One by one, 14 crystals that contain gallium are calculated with optB88-vdW in CP2K, with the goal of finding a band gap of 0.56 eV within 0.08 eV.

Earlier calculations provide the mean nearest-neighbour distance for all of the candidates, summarised in the table that follows.

| candidate | mean nearest-neighbour distance (Å) |
|---|---|
| Ga5SbAsP3 (P1) | 2.4360 |
| Ga4BiSb3 (P-43m) | 2.7239 |
| ScGaN2 (P3m1) | 2.0125 |
| AlGaAsN (P3m1) | 2.0760 |
| GaBAsN (P-6m2) | 1.9139 |
| AlGaIn2N4 (Pm) | 1.9940 |
| Sr2Ta2GaIr4 (C2/m) | 2.6693 |
| GaInO3 (R3c) | 1.9996 |
| LiGaSeS (I2_12_12_1) | 2.3878 |
| AlGa4Sb3As2 (Imm2) | 2.5677 |
| K2GaInS4 (I-4) | 2.5475 |
| AlGa3Sb3P (R3m) | 2.5473 |
| GaAlN2 (P4/mmm) | 2.0913 |
| ZrGa3 (I4/mmm) | 2.7799 |

Earlier results for crystals that contain gallium show that those with a larger mean nearest-neighbour distance mostly have a smaller band gap. This trend guides the choice among the candidates.

The first candidate is AlGa3Sb3P, and its band gap comes out as 0.00 eV. Being below the target, this result leads us to LiGaSeS, which has a smaller mean nearest-neighbour distance of 2.3878 Å. The calculation returns 2.28 eV. Since the value is too high, we move to a crystal with a larger mean nearest-neighbour distance, namely Ga5SbAsP3 at 2.4360 Å. Its result is 0.54 eV. Since this result falls within the tolerance, this is the crystal that was sought, found after three runs.